We require the strain along [001] under uniaxial stress that brings the minimum direct gap of CaF2 (fluorite) to 10.998 eV (tolerance 0.005 eV). Runs were made with ABINIT at the G0W0@PBE level. The geometries used here are those obtained from an earlier relaxation with PBEsol. Calculations can only be run at the following settings: 0, +0.5, +1 and +1.5 %.

The first run, at +1 %, gives 10.938 eV.

The result falls short of the target, but one run cannot show the trend. A second run at +0.5 % gives 10.965 eV.

A straight line through the last two runs reaches the target at about −0.11 %. The nearest available setting is 0 %, which gives 10.997 eV.

That is close enough to the target, and the search stops at this point.